Calculations with revM06 in VASP were used to find the biaxial strain in the (110) plane giving ZnGeP2 (I-42d) a band gap of 3.239 eV, within 0.009 eV. The structures used here came from an earlier relaxation with HSE06. Runs were possible only at the following settings: -1.5, -1, -0.5 and 0 %.

A first run at 0 % gave 3.281 eV. With the first run already at the end of the available settings and its result too high, only one side was left to search. The run at -1 % followed and gave 3.185 eV. A straight line through the last two runs reached the target at about -0.44 %. The nearest setting available, -0.5 %, gave 3.244 eV. That met the target of 3.239 eV within the tolerance, so the search stopped.